# InN (zinc blende): locating a target mean nearest-neighbour distance as a function of biaxial strain in the (001) plane

The biaxial strain in the (001) plane required for the mean nearest-neighbour distance of InN (zinc blende) to reach 2.1275 Å, within a tolerance of 0.0007 Å, is located by a series of LDA runs in VASP 6.6.1. Calculations were restricted to -3, -2, -1 and 0 %.

The first run, at −2 %, gives 2.1325 Å.

The current value was too high. Given that stretching a crystal usually moves its atoms apart, a run at −3 % was carried out, and 2.1279 Å was found.

The target of 2.1275 Å is thus met within the tolerance, and no further runs were required.